Among 13 crystals of space group I4mm, the aim is to find one whose maximum zone-centre phonon frequency without LO shift is 289.1 cm⁻¹, within 2.0 cm⁻¹. Each candidate is calculated in turn with EAM using LAMMPS.

The table below lists the bulk modulus of every candidate, taken from earlier calculations.

```
candidate  bulk modulus (GPa)
CoNiCu                    157
Fe2Co2Pd3                 179
Fe2Co2Ni3                 158
Fe2Co2Ni                  165
CoPdPt                    238
CoNiPt                    193
Fe2CoNi2                  148
FeNi3Pt                   164
FeCoPd                    165
CoNiPd                    164
Ta2W2Mo                   244
CoNi2Pd2                  160
Fe2CoPd2                  180
```

For crystals of space group I4mm, earlier results suggest that the maximum zone-centre phonon frequency without LO shift is mostly lower where the bulk modulus is higher. The choice of candidates follows this trend.

The first candidate is CoNi2Pd2, with a maximum zone-centre phonon frequency without LO shift of 266.2 cm⁻¹. Since the value is too low, the search turns to a lower bulk modulus, choosing Fe2CoNi2 (148 GPa). It gives 289.6 cm⁻¹. This crystal is the one that was looked for, so the search ends after two runs.